**Searching crystals that contain silicon for a given formation energy**

Which of 13 crystals that contain silicon has a formation energy of 0.13 eV/atom, to within 0.03 eV/atom? The formation energy is calculated with r2SCAN in VASP, one candidate at a time. Earlier calculations give the volume per atom of each candidate, as listed below.

\begin{tabular}{lrr}
\hline
candidate & structure & volume per atom (Å³) \\
\hline
ZrSi4C5 & R3m & 11.48 \\
NiRu2Si6 & I4/mmm & 14.20 \\
W3MoSi7Ge & Pmm2 & 13.62 \\
Si7Ge9 & Cm & 21.49 \\
Si7GeSn2 & Imm2 & 22.97 \\
NiPdSi & P-62m & 12.46 \\
Si7Sn9 & P3m1 & 28.07 \\
CdSiP2 & I-42d & 21.23 \\
Ta3Si & Pm-3n & 16.63 \\
CdCu2SiSe4 & I-42m & 22.42 \\
Si4Ge3Pb2C3 & P3m1 & 18.61 \\
Si2Sn2Pb & R3m & 30.03 \\
ZrWMo2Si4 & Pmm2 & 15.70 \\
\hline
\end{tabular}

Earlier results suggest a rule for crystals that contain silicon. Those with a larger volume per atom mostly show a higher formation energy, and the next candidate is picked accordingly. For NiRu2Si6, the first candidate, the formation energy is -0.31 eV/atom. Below the target, so the search moves to a larger volume per atom. Si7Ge9, with 21.49 Å³, gives 0.01 eV/atom. Linear estimate from the last two results: a volume per atom of about 24.22 Å³. The closest remaining candidate is Si7GeSn2, at 22.97 Å³. It gives 0.11 eV/atom. That result meets the target of 0.13 eV/atom, and the search stops after three runs.